This section searches 15 crystals that contain antimony for a volume per atom of 19.74 Å³ within 0.70 Å³, calculating one candidate at a time with rev-vdW-DF2 in VASP. The table below gives the known mean atomic mass of every candidate.

<table>
<tr><th>candidate</th><th>structure</th><th>mean atomic mass (u)</th></tr>
<tr><td>InSbSe</td><td>Pm</td><td>105</td></tr>
<tr><td>BiSb3Se5S</td><td>Pm</td><td>100</td></tr>
<tr><td>Ge2SnSb2Se6</td><td>R3m</td><td>89</td></tr>
<tr><td>GaGe2SbTe5</td><td>P3m1</td><td>108</td></tr>
<tr><td>Al2In4Sb3N3</td><td>P3m1</td><td>77</td></tr>
<tr><td>AlB3Sb2N2</td><td>Pmm2</td><td>41</td></tr>
<tr><td>Al2SbAs</td><td>P4/mmm</td><td>63</td></tr>
<tr><td>NiSb2Te4</td><td>R-3m</td><td>116</td></tr>
<tr><td>VGe2SbS5</td><td>P3m1</td><td>53</td></tr>
<tr><td>PbSb2Te4</td><td>R-3m</td><td>137</td></tr>
<tr><td>InSbTe2Se</td><td>R3m</td><td>114</td></tr>
<tr><td>GeSbTe3</td><td>R-3</td><td>115</td></tr>
<tr><td>Al3B3SbN5</td><td>Cm</td><td>25</td></tr>
<tr><td>Pb2SbAsTe5</td><td>P3m1</td><td>139</td></tr>
<tr><td>Al2SbF</td><td>P-6m2</td><td>49</td></tr>
</table>

The selection relies on a trend found earlier for crystals that contain antimony: a higher mean atomic mass mostly accompanies a larger volume per atom. Starting with GeSbTe3, one obtains 32.40 Å³. This is too high, so a crystal with a lower mean atomic mass is taken next: AlB3Sb2N2, with a mean atomic mass of 41 u. It gives 15.04 Å³. A straight line through the last two results places the target at a mean atomic mass of about 61 u. Of the remaining candidates, Al2SbAs comes nearest (63 u), and it gives 21.32 Å³. The last two results, connected by a straight line, point to a mean atomic mass of about 57 u. The next candidate is therefore VGe2SbS5, whose mean atomic mass of 53 u is closest. Its result is 20.28 Å³. The crystal sought has thereby been found, after four runs in total.